Task: among 11 crystals of space group Pm, find one with a formation energy of -0.322 eV/atom, within 0.040 eV/atom. The formation energy is calculated one candidate at a time with r2SCAN+D3(BJ) in GPAW 26.7.0. For all candidates, the mean atomic mass is available beforehand:

| candidate | mean atomic mass (u) |
|---|---|
| Zr2Sn2Se3S5 | 68.1 |
| TiTeSe2 | 83.4 |
| Al7GaTe3Se3S2 | 58.9 |
| CdSn5O6 | 66.8 |
| WMo3S8 | 60.7 |
| W4Te5Se3 | 134.2 |
| Sc2BiSbTe6 | 118.6 |
| WMo3Te7Se | 120.3 |
| TaNbW2Se4S4 | 90.5 |
| LuTaSe2S2 | 96.3 |
| Mo2Te3Se | 108.9 |

For crystals of space group Pm, a higher mean atomic mass has mostly come with a higher formation energy in earlier results, and the choice uses this. First up: W4Te5Se3. Result: -0.252 eV/atom. Above target, so Sc2BiSbTe6 is chosen for its lower mean atomic mass of 118.6 u. It yields -0.809 eV/atom. Too low. A crystal with a higher mean atomic mass comes next: WMo3Te7Se, at 120.3 u. It gives -0.295 eV/atom. The search ends here, after three runs. This crystal is the one sought.